CaMg2Bi2 (P-3m1): the strain along [1-100] under uniaxial stress that gives a band gap of 0.525 eV within 0.005 eV is sought. Each run uses PBEsol in VASP. Runs are possible only at -1, -0.5, 0, +0.5 and +1 %.

The first calculation, at 0 %, returns 0.502 eV.

The value falls short of the target. A probe at −1 % returns 0.542 eV.

Straight-line estimate: −0.57 %. Next run at −0.5 %, the nearest available, returns 0.524 eV.

The target is met within tolerance after three runs. No further runs.